## Progress on a search of films that contain carbon by ionisation energy

This search covers 14 films that contain carbon. The aim is an ionisation energy of 4.703 eV, with a tolerance of 0.080 eV, and the ionisation energy is computed with LDA in VASP for one candidate at a time. Before these calculations, the structures had already been relaxed with PBE.

Earlier calculations already give the band gap for every candidate. These values are collected here.

| candidate | crystal structure | film | band gap (eV) |
|---|---|---|---|
| Al2CS(11-20) | P3m1 | 5.2 Å | 0.8 |
| Si3GeC2(110) | C222_1 | 9.1 Å | 0.5 |
| SiC(110) | zinc blende | 15.5 Å, H-capped | 1.6 |
| Si2GeC(100) | Pmn2_1 | 6.9 Å | 0.3 |
| GePb3C2(11-20) | P3m1 | 6.0 Å | 0.2 |
| CO2(100) | P4_12_12 | 8.2 Å | 4.9 |
| Na4ZrCO6(100) | C2 | 9.3 Å | 2.9 |
| LiBC(11-20) | P6_3/mmc | 4.1 Å | 0.2 |
| HfSiC2(11-20) | R3m | 6.6 Å | 0.7 |
| TiSi3C4(11-20) | P3m1 | 7.8 Å | 0.7 |
| Si3Ge5C2(010) | Cm | 7.3 Å | 0.3 |
| In2CS(11-20) | R3m | 11.5 Å | 0.3 |
| KCaCO3F(11-20) | P-6m2 | 12.9 Å | 3.9 |
| KYC4(010) | C2/m | 5.8 Å | 2.2 |

We let earlier results guide the search. For films that contain carbon, those with a larger band gap have mostly shown a higher ionisation energy.

For the first candidate, CO2(100), the result is 9.651 eV. The result is above the target, which points to a crystal with a smaller band gap. Next is GePb3C2(11-20) (0.2 eV), giving 3.996 eV. The last two results define a straight line that reaches the target at a band gap of about 0.8 eV. Among those left, Al2CS(11-20) is closest (0.8 eV), and its result is 4.775 eV. The result lies close enough to 4.703 eV, which makes this crystal the one we wanted. The search ended after three runs.